Matching a target band gap within crystals that contain beryllium

We screen 13 crystals that contain beryllium for a band gap of 2.51 eV, allowing 0.30 eV, with sequential LDA calculations in GPAW 26.7.0.

All candidates come with a known mean atomic mass, given in the following table.

| candidate | mean atomic mass (u) |
|---|---|
| BeHgS2 (P-4m2) | 68 |
| MgBeSi2As4 (I-4) | 49 |
| Be2Ge2Pb (P4/nmm) | 74 |
| Be2TeSe (P-4m2) | 56 |
| BeAl (WC type) | 18 |
| BeCdTeSe (P3m1) | 82 |
| BeAu2 (I4/mmm) | 134 |
| BeS (P-3m1) | 21 |
| BeSe (zinc blende) | 44 |
| ZnBeO2 (Pmn2_1) | 27 |
| Be2CuAs2 (P-3m1) | 46 |
| BeF2 (P3_121) | 16 |
| BeO (P4_2/mnm) | 13 |

The choice of candidates follows a trend seen in earlier results for crystals that contain beryllium. In these, a higher mean atomic mass usually comes with a smaller band gap.

1. Our first calculation, for BeF2, gives 8.46 eV.
2. To bring the value down, we move to BeCdTeSe, which has a higher mean atomic mass (82 u). Its result is 0.50 eV.
3. A linear estimate from the last two results places the target near a mean atomic mass of 65 u. The nearest remaining candidate, BeHgS2 with 68 u, yields 1.12 eV.
4. From a straight line through the two most recent results, the target corresponds to a mean atomic mass of about 37 u. The closest remaining crystal is BeSe (44 u), with a result of 2.41 eV.

The search ends with BeSe, whose value of 2.41 eV matches 2.51 eV within the tolerance.